Using PET-OMat-S in UPET, we vary the strain along [100] under uniaxial stress for Al2SeS (Pmn2_1) until its transverse strain comes to −0.27 %, within 0.06 %. Only the settings -1.6, -0.8, +0.8 and +1.6 % are available for runs.

We start at +0.8 % and obtain −0.17 %. So far the result is too high, and a crystal that is stretched in one direction usually shrinks across it. That points to +1.6 % as the next setting. It gives −0.45 %. The search stops without a setting that hits −0.27 % within the tolerance. The results for the neighbouring settings +0.8 % and +1.6 % bracket the target, and +0.8 % is the closer of the two, at −0.17 %. A linear estimate places the target at roughly +1.09 %.